Finding the right pressure for a chosen volume per atom in NiCu (Cmmm)

The question here is which pressure brings the volume per atom of NiCu (Cmmm) to 10.745 Å³, within 0.030 Å³. We answer it with PET-OMat-S calculations in UPET. Results can be obtained for 0, 3, 6, 9 and 12 GPa and nothing in between.

A first calculation at 3 GPa yields 11.063 Å³. The value so far is too high. Since pressure lowers the volume per atom, the next setting to try is 9 GPa, which gives 10.741 Å³. That is close enough, and the search ends. Interpolated between the runs, the precise point for 10.745 Å³ lies near 8.93 GPa.